## Choosing the biaxial strain in the (001) plane for a target volume per atom in PdIrSi2 (Pmn2_1)

We want to know at what biaxial strain in the (001) plane the volume per atom of PdIrSi2 (Pmn2_1) comes to 14.754 Å³, give or take 0.050 Å³. To find out, we run r2SCAN in VASP 6.6.1. Calculations are limited to this set: -3, -1.5, 0, +1.5 and +3 %.

The first setting is 0 %, which gives 14.505 Å³.

We know that stretching a crystal usually gives it more volume. With the current value too low, that points towards +1.5 %, and the run there gives 14.756 Å³.

This value is close enough to the target, and we stop after two runs.

Between the runs, an interpolation puts exactly 14.754 Å³ at roughly +1.49 %.